The question is which isotropic strain brings the band gap of TiO2 (rutile) to 1.94 eV, within 0.01 eV. Calculations with LDA in the unnamed plane-wave code answer it. Runs are possible only at -3, -2.4, -1.8, -1.2, -0.6 and 0 %.

Run one is at 0 %. It gives 1.86 eV. The first setting lay at the edge of the range. The resulting value was too low. The search could only continue in one direction. It continued with -0.6 %. The value there is 1.88 eV. Fitting a straight line to the last two points puts the target at about -2.40 %. The run at -2.4 %, the nearest option, gives 1.94 eV. The value falls inside the tolerance. The search took three runs in all.